For SnPbTeS (R3m), we seek the pressure that yields a lattice parameter a of 4.224 Å to within 0.007 Å, by means of rev-vdW-DF2 calculations in Quantum ESPRESSO. The settings considered here are limited to 0, 1.5, 3, 4.5 and 6 GPa.

At 0 GPa, the first run returns 4.354 Å. The result to date is too high. It is established that pressure usually shortens the lattice parameters, so the search continues with 3 GPa, for which a value of 4.279 Å is obtained. A linear estimate based on the last two runs places the target near 5.2 GPa. The closest setting available is 4.5 GPa, which yields 4.248 Å. The last two runs, joined by a straight line, indicate a setting of about 5.7 GPa. The nearest available choice is 6 GPa, returning 4.220 Å. As this matches 4.224 Å within the tolerance, the procedure is complete after four runs.